**Locating a wanted Drude plasma energy among crystals that contain germanium**

One candidate at a time, PBEsol calculations in VASP 6.6.1 give the Drude plasma energy of 10 crystals that contain germanium, with the aim of reaching 3.7 eV within 0.1 eV. Values of the Fermi velocity for all candidates come from earlier calculations and are shown here.

\begin{tabular}{lrr}
\hline
candidate & structure & mean Fermi velocity (×10⁵ m/s) \\
\hline
LiAg2Ge & Heusler & 10.50 \\
PtGeO2 & R-3m & 4.35 \\
ZnInGe & half-Heusler & 9.27 \\
TiNbGe & P3m1 & 2.96 \\
CuAgGe2 & P-3m1 & 9.23 \\
TaNbGe & P3m1 & 4.26 \\
ZrTaGe2 & P4/mmm & 4.57 \\
SrAlGe & P-6m2 & 6.00 \\
TaWGe & I4mm & 4.67 \\
LaGe2 & I4/mmm & 6.20 \\
\hline
\end{tabular}

Earlier results for crystals that contain germanium show that those with a higher Fermi velocity mostly have a higher Drude plasma energy. This guides the choice of the next candidate. Starting with TaWGe, the calculation gives 6.0 eV. The result lies above the target. The next candidate therefore has a lower Fermi velocity: TaNbGe, at 4.26 ×10⁵ m/s, which gives 4.8 eV. This is above the target, and TiNbGe is chosen next for its lower Fermi velocity of 2.96 ×10⁵ m/s. It yields 3.7 eV. This crystal is the one that was looked for, and the search ends after three runs.